### Y3Al3In2N8 (Cm): finding the share of Al replaced by Ga that gives the wanted lattice parameter a

Using PBEsol in VASP, I searched for the share of Al replaced by Ga at which Y3Al3In2N8 (Cm) has a lattice parameter a of 21.2144 Å, within 0.0080 Å. Keep in mind that calculations could only be done for 0, 33.3, 66.7 and 100 %.

First try: 0 %, which gives 21.0466 Å. With the first run at the end of the range already too low, the search could only move one way. Running 66.7 % gave 21.1857 Å.

Since the change was in the right direction but too small, 100 % comes next, with 21.2091 Å. Close enough: the result is within tolerance, and three runs were needed in total.